The task in this exercise is to find the biaxial strain in the (10-10) plane that brings the in-plane stress of TaN (P-62m) to 9.972 GPa, to within 1.000 GPa, using r2SCAN as implemented in VASP. Calculations are available only at the following settings: -1.5, -0.75, +0.75 and +1.5 %.

A first calculation at +0.75 % returns 4.870 GPa.

Physics tells us that more stretching needs more tensile stress. With the current value too low, the search moves to +1.5 %, which gives 9.470 GPa. With this result inside the tolerance, the search ends after two runs.